Which of 12 crystals of four elements has a band gap of 2.07 eV, within 0.20 eV? We calculated the band gap one candidate at a time with mBJ in VASP. Before the calculations, the structures were relaxed with a different method, PBEsol.

The table gives the known mean atomic mass of every candidate.

| candidate | mean atomic mass (u) |
|---|---|
| GeBiSbTe4 (I-4m2) | 130.54 |
| InNi2SbO6 (R3) | 45.00 |
| In6AsPO8 (P23) | 57.68 |
| CdCu2SnTe4 (I-42m) | 108.58 |
| CsKMg2F6 (Fm-3m) | 33.46 |
| NaTlH2O2 (Pm) | 43.56 |
| Li2InBiS4 (C2/m) | 58.24 |
| ScNbSi2O8 (I-4m2) | 26.84 |
| Mg2TiSiO6 (R3) | 22.06 |
| HfGe2SnO6 (I4/m) | 53.85 |
| CdPbSeS (R3m) | 107.66 |
| Zr2HfTiO8 (C222) | 44.73 |

For crystals of four elements, earlier results show a smaller band gap mostly where the mean atomic mass is higher, so this trend guides the search. The search began with CsKMg2F6, with a result of 10.14 eV. Too high, so a higher mean atomic mass was needed next. GeBiSbTe4, with a mean atomic mass of 130.54 u, yields 0.00 eV. Joining the last two results by a straight line suggests a mean atomic mass of roughly 110.72 u. The closest remaining candidate is CdCu2SnTe4, at 108.58 u, which yields 0.27 eV. Too low, so a lower mean atomic mass was needed next. CdPbSeS, with a mean atomic mass of 107.66 u, yields 1.35 eV. This is too low, so we turned to a crystal with a lower mean atomic mass: Li2InBiS4, whose mean atomic mass is 58.24 u, gives 2.18 eV. This lies within the tolerance around the target of 2.07 eV, so this crystal is the one sought, found after five runs.